The goal is a volume per atom of 11.252 Å³ for Zr2HfTiO8 (I-42m), within 0.010 Å³, by adjusting the biaxial strain in the (110) plane. The runs below were done with MACE-MPA-0 in MACE. Runs can be set up at -3, -2, -1 and 0 %, but not at any setting other than these.

A first run at 0 % comes out at 11.392 Å³. So far the result is too high, and because stretching a crystal usually gives it more volume, the search moves to -1 %. That run gives 11.334 Å³.

From a straight line through the two most recent results, the target should be at about -2.4 %. The run at -2 %, as close as possible to that, gives 11.249 Å³. This result is close enough to 11.252 Å³, and the search ends after three runs.